**Finding the biaxial strain in its plane that gives MoSe2 (single layer) a target minimum direct gap**

The goal is a minimum direct gap of 1.428 eV, within 0.009 eV, for MoSe2 (single layer), and the setting we vary is the biaxial strain in its plane. All runs use RPBE in SIESTA 5.4.2. Because runs can only be done at -1, -0.5, 0, +0.5 and +1 %, the question has to be settled at one of these settings.

At 0 %, the first calculation yields 1.343 eV.
This is too low, and a single run does not tell us which way to go, so a second run is made at −1 %. It gives 1.433 eV.
This meets the tolerance, and the search is finished.